Using VASP 6.6.1 with optPBE-vdW, we looked for the share of Si replaced by Bi at which Si (Ia-3) attains a distance to the site's neighbours of 2.7527 Å, accepting results within 0.0100 Å. Runs are available at 0, 1.56, 3.12 and 6.25 % and at no other settings.

Our first calculation was done at 0 %. It yields 2.3940 Å.

Because the first run was already at a limit of the range and came out too low, the remaining choices all fall on one side. 3.12 % was next in line and produced 2.7158 Å.

The result moved toward the target without reaching it, so the next run goes further, to 6.25 %. It yields 2.7463 Å.

This is within the tolerance of the target value, so the search ends here after three runs.